The target is a work function of 3.371 eV, within 0.050 eV, among 14 films that contain silver. Each candidate's work function is calculated in turn with PBEsol in the unnamed code.

Earlier calculations already give the mean nearest-neighbour distance of every candidate. They are listed below.

| candidate | crystal structure | film | mean nearest-neighbour distance (Å) |
|---|---|---|---|
| Li2CdAg(110) | – | 9 Å, Ag at the surface | 2.74 |
| Ca3Ag3SbAs2(10-10) | P-62m | 18.7 Å | 2.79 |
| Sc5NiAg4(110) | P4/mmm | 9.3 Å | 2.73 |
| Cu3Ag5Au(110) | – | 12 Å, Cu at the surface | 2.69 |
| In8Cu3Ag3Sn4(100) | – | 10 Å, Sn at the surface | 2.73 |
| AlCuAg(100) | Imm2 | 6.0 Å | 2.53 |
| BaCdAgGe2(100) | – | 9 Å, Cd at the surface | 2.74 |
| Ag3Au2(10-11) | R-3m | 9.9 Å | 2.81 |
| Th2Ag(101) | I4/mcm | 6.8 Å | 3.05 |
| Al2CuAg(11-20) | P-6m2 | 7.1 Å | 2.52 |
| AgIrSi2(100) | Pmn2_1 | 5.4 Å | 2.36 |
| AlAgO2(10-10) | R-3m | 5.0 Å | 1.84 |
| TiTaAl2Ag4(110) | – | 8 Å, Ta at the surface | 2.67 |
| LaAg2(110) | Imma | 10.0 Å | 2.88 |

Among films that contain silver, a larger mean nearest-neighbour distance has mostly gone with a smaller work function in earlier results. That guided the choice here. BaCdAgGe2(100) comes first. The calculation gives 3.627 eV. The value is too high, so a larger mean nearest-neighbour distance is needed. LaAg2(110), at 2.88 Å, gives 3.348 eV. This is the crystal I was looking for, so the search ends here.